Finding the pressure at which Rb2S (antifluorite) reaches a set band gap

Aim of these runs: find the pressure at which the band gap of Rb2S (antifluorite) comes to 2.39 eV within 0.02 eV. Method: r2SCAN, program: Quantum ESPRESSO. I did not relax the structures with the method used for these numbers. They were relaxed with PBE first. My calculations are restricted to 0, 1.5, 3 and 6 GPa, so the answer has to come from those runs.

At 6 GPa the first run gives 2.70 eV. Result of the first run too high, and that run used the extreme setting at its end of the range. So I can only move one way. 1.5 GPa gives 2.40 eV. The result matches the target of 2.39 eV closely enough, so I end the search.